The thickness of a film with (100) faces at which NbAsP (C2/m) attains a surface energy of 1.800 J/m², within 0.001 J/m², is sought through calculations with PET-OMat-S+D3(BJ) in UPET. The computed data cover only the settings 4, 8, 12.1 and 16.1 Å.

The search starts at 16.1 Å, with 1.802 J/m².
With the first run at the end of the range already too high, the remaining candidates lie on one side. Of these, 12.1 Å comes next and gives 1.800 J/m².
As this lies within the tolerance, no further runs are needed. The search took two runs.